### Finding the share of Se replaced by S that gives WMo3Te2Se6 (Pm) a target density

We search for the share of Se replaced by S that sets the density of WMo3Te2Se6 (Pm) to 6.89 g/cm³ within 0.06 g/cm³. Each run uses PBE+D3(BJ) in VASP. Calculations are available only at 0, 33.3, 50, 83.3 and 100 %.

We begin with 0 %, which gives 7.93 g/cm³.

At the edge of the available range, the first setting gives a value above the target. The search is thus restricted to one side. Setting 33.3 % is tried next and yields 7.49 g/cm³.

We draw a straight line through the last two results. It reaches the target at about 79 %. At 83.3 %, the nearest option, we obtain 6.87 g/cm³.

The search is complete after three runs, as this result lies within the tolerance.